**Finding a crystal with a chosen lattice parameter b among crystals of space group P2/m that contain selenium**

Task: among 13 crystals of space group P2/m that contain selenium, find one with a lattice parameter b of 3.9577 Å, within 0.0300 Å. I compute one candidate at a time, using PBE in VASP 6.6.1. Each candidate with its known mean atomic mass:

| candidate | mean atomic mass (u) |
|---|---|
| NbMoTe2Se2 | 100.33 |
| Ge6Se5S | 71.89 |
| ZnHgPb6Se8 | 133.81 |
| Pb2TeSe | 155.24 |
| ZrHfNb2Se8 | 90.61 |
| Li2ScTaSe4 | 69.46 |
| Pb4TeSeS2 | 137.44 |
| GaInSe2 | 85.62 |
| Zn4Te2SeS | 78.47 |
| ZrCrAgSe4 | 81.00 |
| IrMoTe2Se2 | 116.89 |
| Cd4Te2SeS | 101.98 |
| ZnCdPb6Se8 | 128.30 |

Earlier results for crystals of space group P2/m that contain selenium show that those with a higher mean atomic mass mostly have a larger lattice parameter b. I use this to choose candidates. I begin with ZrCrAgSe4 and get a lattice parameter b of 3.7682 Å. Below target. The next choice is Cd4Te2SeS, with a higher mean atomic mass of 101.98 u, giving 4.1258 Å. The last two results, joined by a straight line, point to a mean atomic mass of about 92.12 u. I pick ZrHfNb2Se8, at 90.61 u, and get 3.9527 Å. That matches 3.9577 Å, so the search ends here.